Search over biaxial strain in the (010) plane for a target mean nearest-neighbour distance of Mg7ZnO8 (P2/m)

This search looks for the biaxial strain in the (010) plane that gives Mg7ZnO8 (P2/m) a mean nearest-neighbour distance of 2.110 Å, within 0.003 Å. All runs use rigid-ion Morse in LAMMPS 22 Jul 2025. Calculations can be done for -3, -1.5, 0, +1.5 and +3 % and for no other settings.

First setting +3 %. The value comes out as 2.126 Å.

Stretching a crystal usually moves its atoms apart. The value so far is too high. So 0 % is tried next. It gives 2.111 Å.

This lies within the tolerance. The search ends.